Using SIESTA with PBEsol, we calculate the electron affinity of one candidate at a time until one of the 11 films with (001) faces comes within 0.20 eV of 2.42 eV. Earlier calculations provide the mean nearest-neighbour distance for all candidates, listed here.

| candidate | crystal structure | film | mean nearest-neighbour distance (Å) |
|---|---|---|---|
| ZrHfO4(001) | P2_1/c | 10.8 Å | 2.0100 |
| ScTaO4(001) | P2/c | 5.1 Å | 1.8930 |
| BaLaYHfO6(001) | – | 9 Å, Y at the surface | 2.1598 |
| CsReO4(001) | I4_1/amd | 7.3 Å | 1.9492 |
| LaNbO4(001) | I4_1/a | 11.7 Å | 1.9605 |
| SnO2(001) | rutile | 6.4 Å | 2.0175 |
| PbF2(001) | P4_12_12 | 12.1 Å | 2.3722 |
| BaSe(001) | rock salt | 16.4 Å | 3.2361 |
| Ba2TiO4(001) | I4/mmm | 13.5 Å | 2.1890 |
| ZnO(001) | rock salt | 6.4 Å | 2.1119 |
| NaIO4(001) | I4_1/a | 8.8 Å | 1.9419 |

The search is guided by a trend seen in earlier results for films with (001) faces, where a larger mean nearest-neighbour distance mostly goes with a smaller electron affinity.

We begin with NaIO4(001), which gives 6.25 eV.

The result is above the target, so the next candidate should have a larger mean nearest-neighbour distance. We take PbF2(001), whose mean nearest-neighbour distance is 2.3722 Å, and get 2.34 eV.

So this crystal fits the target within the tolerance, and we stop here.